For HfTiS4 (P-3m1), the aim is to locate the strain along [0001] under uniaxial stress at which the volume per atom equals 20.958 Å³ within 0.030 Å³. The runs below were done with PET-MAD-S 1.6+D3(BJ) in UPET 0.3.1. Calculations for this entry are available only at -1.2, 0, +1.2 and +2.4 %.

The search begins at +2.4 %, where the result is 21.168 Å³. Given that stretching a crystal usually gives it more volume, a result that is too high calls for a move toward +1.2 %. The run there gives 20.946 Å³. With this the result falls inside the tolerance, so no further runs are needed.